The question is at which share of Ni replaced by Pt the density of states near the Fermi level of Ta2Ni (I4/mcm) reaches 0.889 states/eV per atom, within 0.008 states/eV per atom. I answer it with PBEsol calculations in the unnamed plane-wave code. Keep in mind that the setup allows 0, 25, 50, 75 and 100 % and nothing else.

My first run is at 75 %. It gives 0.780 states/eV per atom. Too low so far, and one point does not show which way to move. A second run at 50 % gives 0.805 states/eV per atom. The step helps but falls short, so 0 % is next. It gives 0.904 states/eV per atom. The target sits between what 0 % and 50 % give. I run 25 %, between them, which gives 0.863 states/eV per atom. Although 0.889 states/eV per atom falls between the results for the neighbouring settings 0 % and 25 %, neither of them comes within the tolerance, so the search ends without a match. Of the two, 0 % comes closest with 0.904 states/eV per atom, and interpolating linearly between them puts the target near 9 %.